# Biaxial strain in the (0001) plane as a control on the strain normal to the plane of CdHgS2 (R3m)

I now ask what biaxial strain in the (0001) plane brings the strain normal to the plane of CdHgS2 (R3m) to −0.9 %, allowing a tolerance of 0.2 %. To find out, I carried out a series of Stillinger-Weber calculations in LAMMPS. Calculations are available only at the following settings: -2.4, -1.2, +1.2 and +2.4 %.

I started the search at −1.2 %, where the value comes out as 0.8 %. The value so far is too high. Since a crystal that is stretched in a plane usually gets thinner across it, I move to +2.4 %, which gives −1.7 %. On a linear estimate from the last two runs, the target lies at about +1.2 %. The next run was therefore at +1.2 %, which is as close as the settings allow, and it gives −0.8 %. The result falls within the tolerance, and three runs were enough to reach it.